Which of 10 crystals that contain antimony has a formation energy of -0.2173 eV/atom, within 0.0500 eV/atom, is settled here by calculating the candidates one after another with mBEEF in VASP 6.6.1.

The table below lists the volume per atom of each candidate, taken from earlier calculations.

```
candidate	structure	volume per atom (Å³)
CdSiSb2	I-42d	30.01
ZnGeSb2	I-42d	28.52
ZnAlSbS	R3m	24.86
GeSb2Te2Se2	R-3m	26.03
InSbF6	R-3	16.97
CdSiSbAs	I2_12_12_1	26.91
Al2In4Sb5P	P3m1	31.47
MgZnSi2Sb2As2	C2	25.49
ScPdSb	half-Heusler	21.01
MgSiSbAs	I2_12_12_1	26.50
```

Among crystals that contain antimony, a larger volume per atom has mostly gone with a higher formation energy in earlier results, and the choice of candidates follows this.

A first calculation for ZnAlSbS yields -0.5228 eV/atom.

To bring the value up, the next candidate is MgSiSbAs, whose volume per atom is larger at 26.50 Å³. The result is -0.2253 eV/atom.

Here the tolerance is met, and this crystal is the one that was looked for.